Which biaxial strain in the (0001) plane gives GaInAs2 (R3m) a mean nearest-neighbour distance of 2.5164 Å? The tolerance is 0.0020 Å. Runs with PBEsol in VASP 6.6.1 settle this. Only the settings -2, -1, 0, +1 and +2 % are available for runs.

Starting at 0 % gives a value of 2.4996 Å. It is known that stretching a crystal usually moves its atoms apart. The value reached so far is too low. The next run therefore uses +2 %. Its result is 2.5170 Å. This value counts as a match for the target of 2.5164 Å. The search ends here.